### Ge3SnO8 (P2): setting the maximum zone-centre phonon frequency without LO shift by strain along [001] under uniaxial stress

For Ge3SnO8 (P2), the maximum zone-centre phonon frequency without LO shift depends on strain along [001] under uniaxial stress. Which value gives 767.97 cm⁻¹, within 0.60 cm⁻¹? PBEsol calculations in VASP decide. For this search, the available settings are -2, -1, 0, +1 and +2 %. Values in between cannot be calculated.

The first run, at -2 %, gives 773.76 cm⁻¹. Because the first run sat at the end of the range and came out too high, only one side can be searched. 0 % is tried next. It yields 767.56 cm⁻¹. At 0 %, the result of 767.56 cm⁻¹ meets the target. In total, two runs were made.